Matching a target work function within films with (101) faces

Question: which of 17 films with (101) faces reaches a work function of 5.29 eV, within 0.08 eV? I answer it one calculation at a time, with PBEsol in VASP.

Known mean nearest-neighbour distances of the candidates, from earlier calculations:

| candidate | crystal structure | film | mean nearest-neighbour distance (Å) |
|---|---|---|---|
| Sn(101) | I4_1/amd | 22.7 Å | 2.954 |
| FeNi(101) | P4/mmm | 10.1 Å | 2.445 |
| Ag3NO2(101) | – | 8 Å, N at the surface | 2.040 |
| SrCo2As2(101) | I4/mmm | 11.1 Å | 2.421 |
| CsFe2As2(101) | I4/mmm | 10.8 Å | 2.529 |
| KFe2As2(101) | I4/mmm | 7.1 Å | 2.493 |
| Ag3CO2(101) | – | 8 Å, C at the surface | 2.022 |
| Hf2Ge(101) | I4/mcm | 6.1 Å | 2.724 |
| SrNi2Ge2(101) | I4/mmm | 7.7 Å | 2.419 |
| NiMo(101) | – | 11 Å, Ni at the surface | 2.560 |
| CoNiSi4(101) | P4/mmm | 6.2 Å | 2.275 |
| CuO(101) | P4_2/mmc | 5.0 Å | 1.837 |
| Sm2TeO2(101) | I4/mmm | 7.5 Å | 2.399 |
| AlNi(101) | CsCl type | 12.2 Å | 2.447 |
| WMoSi4(101) | P4/mmm | 8.9 Å | 2.541 |
| WO3(101) | P4/ncc | 11.0 Å | 1.795 |
| Zr2Fe(101) | I4/mcm | 6.3 Å | 2.489 |

Among films with (101) faces, a larger mean nearest-neighbour distance has mostly gone with a smaller work function in earlier results. This guides my choice.

The first calculation, for Sn(101), gives 4.11 eV. That is below the target. Next is Zr2Fe(101), with a smaller mean nearest-neighbour distance of 2.489 Å. Result: 3.85 eV. The result for Zr2Fe(101) moved away from the target, against the rule of thumb. So the mean nearest-neighbour distance is not all that counts. I continue. To bring the value up, the next choice has a smaller mean nearest-neighbour distance: Ag3CO2(101), at 2.022 Å, giving 5.24 eV. Done: Ag3CO2(101), with 5.24 eV.